Which of 12 crystals that contain tellurium reaches a density of 7.6 g/cm³, within 0.2 g/cm³? To answer this, I computed the density of one candidate at a time with rev-vdW-DF2 in VASP.

For all candidates the mean atomic mass is available beforehand. I list it in the following table.

```
candidate,mean atomic mass (u)
V2WMoTe8 (P3m1),116.87
PtW2Te4Se2 (P3m1),136.79
WMo3Te6S2 (P-6m2),108.45
In2Te3 (R-3m),122.49
V2TeSeS2 (P3m1),62.10
AlBiSb2Te5 (P3m1),124.16
Sn2SbAsTe5 (P3m1),119.12
Hf2TaNbTe8 (C2/m),137.64
W4Te7S (P3m1),138.38
AlInTeSe (P3m1),87.09
TiCdNiTe4 (R3m),104.20
AlSiTe (R-3m),60.89
```

Earlier results for crystals that contain tellurium show that those with a higher mean atomic mass mostly have a higher density. I used this trend to guide the choice of candidates.

I started the search with TiCdNiTe4, whose density came out as 7.0 g/cm³. The value falls short of the target. I therefore chose a candidate with a higher mean atomic mass, namely WMo3Te6S2 (108.45 u), and obtained 7.7 g/cm³. With 7.7 g/cm³, WMo3Te6S2 lies within the tolerance of the target. The search took two runs.